Using VASP 6.6.1 with PBE, we calculate the substitution energy of 12 lead-doped crystals, one at a time, looking for a value of 3.360 eV within 0.400 eV. From previous calculations we already know the change in volume per atom of each candidate. These values are collected in the following table.

```
candidate	crystal structure	defect	change in volume (%)
TiN	rock salt	Pb-doped, cell of 32 atoms	4.787
AlB2P3	P3m1	Pb-doped, cell of 24 atoms	1.821
Sc2AlInN4	C2/m	Pb-doped, cell of 32 atoms	2.949
ScNiSb	half-Heusler	Pb-doped, cell of 24 atoms	0.956
InBi	P4/nmm	Pb-doped, cell of 32 atoms	0.485
YSc2In2N5	R-3m	Pb-doped, cell of 30 atoms	1.906
Ga4InAs3P2	R3m	Pb-doped, cell of 40 atoms	1.283
Tl2PdCl4	P4/mmm	Pb-doped, cell of 28 atoms	-3.359
AlN	rock salt	Pb-doped, cell of 54 atoms	4.042
InTl	R-3m	Pb-doped, cell of 32 atoms	0.345
TaNb2C3	P-3m1	Pb-doped, cell of 24 atoms	3.557
ZrSe	NiAs type	Pb-doped, cell of 36 atoms	2.506
```

For lead-doped crystals, previous calculations suggest that the change in volume per atom and the substitution energy tend to rise together. We choose the next candidate on that basis. The first candidate is Pb-doped AlN, whose substitution energy comes out at 9.833 eV. To bring the value down, we pick a crystal with a smaller change in volume per atom: Pb-doped InTl, at 0.345 %. This gives -0.078 eV. A straight line through the last two results puts the target at a change in volume per atom of about 1.627 %. Of the remaining candidates, Pb-doped AlB2P3 comes nearest (1.821 %), and it gives 3.377 eV. The target of 3.360 eV is met within the tolerance, so this is the crystal we wanted.